Using PBE in Quantum ESPRESSO, I searched for the thickness of a film with (11-20) faces at which BN (wurtzite) has an electron affinity of 2.68 eV, within 0.04 eV. Only the settings 3.8, 6.4, 8.9 and 11.5 Å are open to calculation here.

My first run was at 6.4 Å, and the result is 2.87 eV. That is too high, and one run does not show which way to go, so I made a second run at 3.8 Å. It gives 4.02 eV. The last step went the wrong way, so I ran 8.9 Å, on the other side. It gives 2.80 eV. Since the step went the right way but stopped short, I continued to 11.5 Å, which gives 2.70 eV. That result lies close enough to the target of 2.68 eV, and the search stops after four runs.